Looking for the biaxial strain in the (001) plane that puts the volume per atom of ZrHf4N5 (I4/m) at 11.29 Å³ to within 0.03 Å³, using PBEsol calculations in VASP. The available settings are limited to -1.6, -0.8, 0, +0.8 and +1.6 %, and the answer must be sought among these.

At +1.6 % the first run comes out at 11.72 Å³. With the value too high and knowing that stretching a crystal usually gives it more volume, we step over to +0.8 %. That run gives 11.57 Å³. From a straight line through the two latest results, the target should be near -0.69 %. At -0.8 %, the closest option, the result is 11.27 Å³. This falls within the tolerance of the target, and the search ends after three runs.

For the record, every run described so far is listed below in the order it was done.

| strain (%) | volume per atom (Å³) |
|---|---|
| 1.6 | 11.72 |
| 0.8 | 11.57 |
| -0.8 | 11.27 |